# Finding a target formation energy among crystals of four elements

We look for a crystal with a formation energy of −0.9701 eV/atom, within 0.1000 eV/atom. There are 12 crystals of four elements to choose from. Each candidate is calculated on its own, with HSE06 in VASP 6.6.1.

We already know the volume per atom of every candidate from earlier calculations:

| candidate | volume per atom (Å³) |
|---|---|
| Li2Ga2TeSe3 (C2) | 24.892 |
| Ga4SeC2S (I-4) | 16.413 |
| CaGe2PbO6 (Fm-3m) | 10.858 |
| Mg3BeGe4P8 (C2) | 20.822 |
| LaYGa2O6 (R32) | 11.391 |
| AlCoNO (Pmc2_1) | 11.030 |
| Mg2Zn2SeS3 (R3m) | 22.073 |
| GaAgHg2Se4 (I-42m) | 27.279 |
| ZnCd3Te3S (Amm2) | 31.107 |
| MgIn2SnAs4 (Aem2) | 27.970 |
| GaInAg2O4 (P2/m) | 13.418 |
| MgTaVO6 (Cm) | 11.710 |

Among crystals of four elements, the formation energy is mostly higher where the volume per atom is larger. This is known from earlier results. We choose candidates with it in mind.

For LaYGa2O6, the first candidate, the formation energy is −2.8271 eV/atom. The result is too low, so we go to a larger volume per atom. The next candidate is GaAgHg2Se4 (volume per atom 27.279 Å³). We get −0.4446 eV/atom. We draw a straight line through the last two results. It points to a volume per atom of about 23.775 Å³. The closest remaining crystal is Li2Ga2TeSe3 (24.892 Å³). Its result is −0.9667 eV/atom. This value is close enough to −0.9701 eV/atom. We have found our crystal.